Our goal is a crystal with an elastic constant C11 of 67.9 GPa, within 8.0 GPa, chosen from 11 crystals that contain strontium. The calculations use SevenNet-0 in SevenNet 0.13.0, and we run them for one candidate at a time. Before we begin, it helps to look at the formation energy of each candidate. The values come from earlier calculations and are shown below.

| candidate | structure | formation energy (eV/atom) |
|---|---|---|
| SrCa6Sn | P4/mmm | -0.1848 |
| SrScCu10 | P6/mmm | -0.0944 |
| Sr2GaAuO4 | P4/mmm | -1.7317 |
| Sr2CrHgS4 | P4/mmm | -1.1690 |
| Sr2TaBiO6 | R-3 | -2.5830 |
| SrCa6Pb | P4/mmm | -0.1535 |
| Ba4SrO5 | I4/mmm | -2.5826 |
| SrCa6Si | P4/mmm | -0.0448 |
| SrZrAl2O6 | P4/mmm | -2.9355 |
| SrCa6Ge | P4/mmm | -0.1158 |
| Ba3Na2Sr3 | R3m | 0.0119 |

Let us use what is already known about crystals that contain strontium. For these crystals, earlier results show that a higher formation energy mostly comes with a lower elastic constant C11, and this helps us decide which candidate to try.

To begin, we calculate SrZrAl2O6 and obtain an elastic constant C11 of 337.3 GPa.

To bring the value down, a crystal with a higher formation energy is needed. Ba3Na2Sr3, with a formation energy of 0.0119 eV/atom, gives 29.2 GPa.

If we draw a straight line through the last two results, it reaches the target at a formation energy of roughly -0.3583 eV/atom. The closest remaining candidate is SrCa6Sn (-0.1848 eV/atom), which gives 24.2 GPa.

Here the rule of thumb fails: SrCa6Sn takes us away from the target. The formation energy is a useful guide, but not the only thing that counts. We go on to the next step. Since the value is too low, a crystal with a lower formation energy is chosen next. This is Sr2CrHgS4, with -1.1690 eV/atom, and it gives 68.8 GPa.

We can stop here: this crystal meets the target of 67.9 GPa.